Search among crystals of space group Pmmm that contain silicon for a target formation energy

A crystal with a formation energy of -0.363 eV/atom, within 0.007 eV/atom, is sought among 10 crystals of space group Pmmm that contain silicon. One candidate at a time is calculated with PET-OMAD-S in UPET.

The mean atomic mass is available for all candidates and appears in the following table.

```
candidate    mean atomic mass (u)
Ti2NbVPdSi3                    54
ZrTiSi2                        49
Ti3VSi4                        38
Hf2TiMoSi4                     77
ZrTaSiGe                       93
Hf2TaVSi4                      88
Hf2TiTaSi4                     87
Ti2TaVSi4                      55
Zr2TaVSi4                      66
Hf2NbMoSi4                     82
```

The choice of candidates is guided by earlier results for crystals of space group Pmmm that contain silicon. In these, the formation energy is mostly higher when the mean atomic mass is higher.

1. Candidate 1 is Ti2TaVSi4. Its formation energy is -0.474 eV/atom.
2. The value lies below the target. The next choice is Hf2NbMoSi4, with a higher mean atomic mass of 82 u. It gives -0.362 eV/atom.

This value is within the tolerance. The search ends with this crystal, after two runs.